Goal: an effective electron mass of 0.341 mₑ, to within 0.008 mₑ. The candidates are 12 crystals that contain gallium. LAK calculations in VASP 6.6.1 are run for one at a time. Before these calculations, the crystal structures had been relaxed with another method, PBE. Below is the band gap of each candidate, taken from earlier calculations.

| candidate | structure | band gap (eV) |
|---|---|---|
| AlGa5N6 | Cm | 2.89 |
| AlGaO3 | R3c | 4.65 |
| Ga4InN5 | R3m | 1.20 |
| ScAlGaInO6 | Cm | 3.64 |
| AlGaSbAs | Pc | 0.77 |
| Y2AlGa3In2N8 | Pm | 1.55 |
| Sc2Ga2InN5 | R-3m | 1.68 |
| Al2Ga3P5 | I-4m2 | 2.27 |
| YScAlGaN4 | P2/m | 1.38 |
| Al2Ga3N5 | I-4m2 | 3.16 |
| Ga4In2As3P3 | P3m1 | 0.38 |
| AlGaInN3 | Cm | 1.90 |

A rule from earlier results applies to crystals that contain gallium. Those with a larger band gap mostly have a larger effective electron mass. So the band gap guides the choice. For AlGa5N6, the first candidate, the calculation gives 0.216 mₑ. This falls short. A larger band gap should help, so AlGaO3 is tried. Its band gap is 4.65 eV, its result 0.343 mₑ. This is within the tolerance. It is the crystal we were looking for.